**Which strain along [100] under uniaxial stress yields the wanted band gap in SnSiO4 (Cmmm)**

At what strain along [100] under uniaxial stress does the band gap of SnSiO4 (Cmmm) reach 1.372 eV, within 0.008 eV? Calculations with PBE+D3 in SIESTA 5.4.2 answer this. The available settings are -1, -0.5, 0, +0.5 and +1 %. No others can be computed.

We start at 0 % and get 1.450 eV. This is too high. With a single run the direction is unknown, so we test -0.5 % and get 1.491 eV.

A straight line through the last two runs reaches the target near +0.95 %. The nearest available setting is +1 %, which gives 1.368 eV. This is within the tolerance. The search ends.